Adjusting the mean nearest-neighbour distance of IrSn (NiAs type) by varying the strain along [1-100] under uniaxial stress

This section shows how the strain along [1-100] under uniaxial stress needed for a mean nearest-neighbour distance of 2.756 Å in IrSn (NiAs type) can be found by calculation. We accept a deviation of 0.001 Å and use PBE in CP2K 2026.2. It should be kept in mind that runs are possible at 0, +1.5, +3 and +4.5 % and at no other settings.

We begin at +1.5 % and obtain 2.748 Å.

The current value is too low. From physics we expect the following: stretching a crystal usually moves its atoms apart. Following this, we continue with +3 % and obtain 2.752 Å.

If we draw a straight line through the last two runs, it meets the target at roughly +4.5 %. We therefore take the nearest available setting, +4.5 %, and obtain 2.756 Å.

With this result the target is met within the tolerance. In total the search required three runs.